This entry identifies which of 11 crystals of three elements has a maximum zone-centre phonon frequency without LO shift of 631 cm⁻¹, within 20 cm⁻¹. It calculates the maximum zone-centre phonon frequency without LO shift for one candidate at a time with SevenNet-l3i5 in SevenNet. The following table gives the mean nearest-neighbour distance of each candidate from earlier calculations.

```
candidate         mean nearest-neighbour distance (Å)
GaInO3 (R32)                                    2.058
InBN2 (R3m)                                     1.706
ScTaO4 (P-1)                                    1.993
K3SiBr7 (P4/mbm)                                2.833
RbIn6Ag4 (P-6m2)                                2.996
Co2NiRu2 (R3m)                                  2.526
TaCo4Mo (F-43m)                                 2.489
Pd3IrSi4 (P4mm)                                 2.468
NaCuF2 (P4/mmm)                                 2.282
CdHgO2 (R3m)                                    2.245
Ca3ZnO4 (Pmm2)                                  2.185
```

In earlier results for crystals of three elements, the maximum zone-centre phonon frequency without LO shift is mostly lower when the mean nearest-neighbour distance is larger. The candidates are chosen with this in mind. Pd3IrSi4 comes first and gives 384 cm⁻¹. The value is too low, so Ca3ZnO4, with a smaller mean nearest-neighbour distance of 2.185 Å, comes next and gives 493 cm⁻¹. A straight line through the last two results reaches the target at a mean nearest-neighbour distance near 1.827 Å. Nearest among those left is InBN2 (1.706 Å), with a result of 1144 cm⁻¹. A linear estimate from the last two results places the target near a mean nearest-neighbour distance of 2.083 Å. The closest candidate left is GaInO3, at 2.058 Å, which yields 605 cm⁻¹. The last two results, joined by a straight line, point to a mean nearest-neighbour distance of about 2.041 Å. ScTaO4 (1.993 Å) lies nearest and gives 768 cm⁻¹. The search ends without a match. The results so far and the rule that guides the search place the wanted crystal at a mean nearest-neighbour distance between 1.993 Å and 2.058 Å, but no untried candidate falls in that range. The closest result belongs to GaInO3, at 605 cm⁻¹.